# Search over share of Zn replaced by Mg for a set static permittivity in ZnO (rock salt)

Calculations with PBE, run in VASP, are used to find the share of Zn replaced by Mg at which ZnO (rock salt) has a static permittivity of 14 to within 1. No settings other than 0, 25, 50, 75 and 100 % are available for calculation.

At 25 %, the first result is 23. The value is too high. With only one run the direction is unknown, so a second run follows at 50 %, giving 18. From the last two runs, a linear estimate places the target at roughly 70 %. The run at 75 %, the nearest setting, yields 14. That meets the target of 14 within the tolerance, and the search stops after three runs.